Calculations with GFN1-xTB, carried out in tblite, were used to determine the biaxial strain in the (100) plane at which the density of Si3Ge3Sn2 (Cm) equals 4.42 g/cm³ within 0.01 g/cm³. Calculations are available only at the following settings: -1.6, -0.8, 0, +0.8 and +1.6 %.

A first calculation at 0 % gives 4.46 g/cm³.

As stretching a crystal usually lowers its density, and the value obtained so far was too high, the search continued with +0.8 %. The result was 4.42 g/cm³. With this result the target of 4.42 g/cm³ is met within the tolerance, and the search ends.